**The mean nearest-neighbour distance of Mo2Si5C7 (R3m) as a function of biaxial strain in the (0001) plane**

This section reports on a search for the biaxial strain in the (0001) plane at which Mo2Si5C7 (R3m) attains a mean nearest-neighbour distance of 1.9239 Å, with a tolerance of 0.0005 Å. All runs use PBEsol in VASP. Calculations can be carried out only at the following settings: 0, +1, +2 and +3 %.

The initial run was made at 0 % and produced 1.9093 Å.

Because stretching a crystal usually moves its atoms apart, a value that is too low indicates which side of the range to pursue. The run at +2 % was chosen on that basis and yields 1.9228 Å.

The direction of the last step was correct, but its size was not sufficient. Proceeding further to +3 % gave 1.9240 Å.

The tolerance is met, and the search is accordingly closed.